The question here is simple: which pressure gives PrBi2IO4 (P4/mmm) a lattice parameter c of 8.4637 Å, to within 0.0500 Å? We answer it step by step with PBEsol calculations in the unnamed plane-wave code. We are limited to a fixed set of settings here, namely 0, 4, 8, 12 and 16 GPa, so no other values can be chosen.

We begin at 0 GPa, which gives 9.4442 Å.

At the moment the value is too high. It helps to recall that pressure usually shortens the lattice parameters. Following this, we choose 4 GPa, and the result is 9.0771 Å.

A linear estimate from the last two runs points to about 10.7 GPa. The nearest setting we can use is 12 GPa, and it gives 8.6254 Å.

Using a linear estimate based on the last two runs, the target should lie at about 14.9 GPa. We try 16 GPa, the nearest available setting, which gives 8.4731 Å.

This lies within the tolerance, so the search is finished after four runs.